Calculations with PBEsol, carried out in VASP for one candidate after another, are used to find which of 14 crystals of three elements has a refractive index of 2.92 within 0.05.

Earlier calculations give the band gap of each candidate, as listed in the following table.

| candidate | structure | band gap (eV) |
|---|---|---|
| HfSnO3 | P4mm | 1.32 |
| NbAsO5 | P4/nmm | 3.32 |
| HfTiO4 | P4/mmm | 1.36 |
| HfTiO4 | P2/c | 2.85 |
| Na3GaO3 | C2/m | 2.37 |
| MgBeC4 | Cmmm | 1.84 |
| NaO3F | P2_13 | 2.69 |
| Ba4SO3 | Pm-3m | 1.80 |
| BPSe4 | I-4 | 0.91 |
| YAlN2 | R3m | 1.81 |
| Cs2PtCl6 | Fm-3m | 1.96 |
| RbYS2 | R-3m | 2.15 |
| MgCdS2 | I-42d | 2.10 |
| Li3PO4 | I-42m | 5.93 |

Earlier results for crystals of three elements show that those with a larger band gap mostly have a lower refractive index. This trend guides the choice of candidates.

We begin with Na3GaO3, which gives 1.73.

Since the value falls short of the target, the search moves to BPSe4, whose band gap of 0.91 eV is smaller. Its result is 2.92.

With this result inside the tolerance, the search among the crystals stops here.